## Finding the biaxial strain in the (010) plane that gives MgTa2SnO8 (Amm2) a chosen band gap

Our goal: tune the biaxial strain in the (010) plane until the band gap of MgTa2SnO8 (Amm2) comes to 2.175 eV, to within 0.008 eV. Each run is a PBE calculation done in GPAW 26.7.0. Keep in mind that runs are possible only at -1, -0.5, 0, +0.5 and +1 %, and at no other setting.

A first run at -1 % gives 2.127 eV. Starting at the edge of the available settings gave a value below what we want. Nothing lies past that edge, so the search can only continue inward, with 0 %. That run gives 2.215 eV. If we draw a straight line through the last two points, it hits the target near -0.45 %. So we run at -0.5 %, the closest available setting, and get 2.172 eV. Close enough, so no further runs are needed.